From a set of 10 crystals of four elements, a crystal with a minimum direct gap of 0.42 eV, within 0.09 eV, is to be found. For this, PBE calculations in VASP 6.6.1 are carried out on one candidate after another.

The table below lists the volume per atom of each candidate, as obtained in earlier calculations.

```
candidate    structure  volume per atom (Å³)
Ca2Mg4Bi3As         Cm                 28.87
TlBiTeSe          C2/m                 33.28
Ge4SN4O             Cm                 15.04
ScGa6InN8        P-42m                 12.63
Sn4PbTe4S          R3m                 31.88
La2MgTiO6       P2_1/c                 12.48
MgHgW2O8            P2                 12.52
HfSi2GeO8        I-4m2                 10.40
Mg2ZrSnO6       P4/mmm                 13.44
Al8In2Sb5P5         Cm                 26.15
```

Among crystals of four elements, earlier results indicate that a larger volume per atom mostly goes with a smaller minimum direct gap. The search uses this as a guide. The first crystal taken up is La2MgTiO6, and its minimum direct gap is found to be 3.20 eV. The result lies above the target. Moving to a larger volume per atom, the next candidate is TlBiTeSe (33.28 Å³), which gives 0.39 eV. This satisfies the tolerance, so the crystal is the one sought. The search required two runs in total.